Required pressure for a target mean nearest-neighbour distance in TiCu3O4 (P2/m)

This memo tracks a search on TiCu3O4 (P2/m). The pressure is varied until the mean nearest-neighbour distance is 1.8644 Å within 0.0006 Å. All runs use r2SCAN in VASP. We can run at 0, 1.5, 3 and 4.5 GPa and at no other setting.

First run, at 4.5 GPa: 1.8571 Å. The last result was too low. The next step follows because pressure usually brings the atoms closer together. It is 1.5 GPa, which gives 1.8646 Å. This is within the tolerance. The search ends after two runs. By interpolation, the setting for exactly 1.8644 Å is about 1.58 GPa.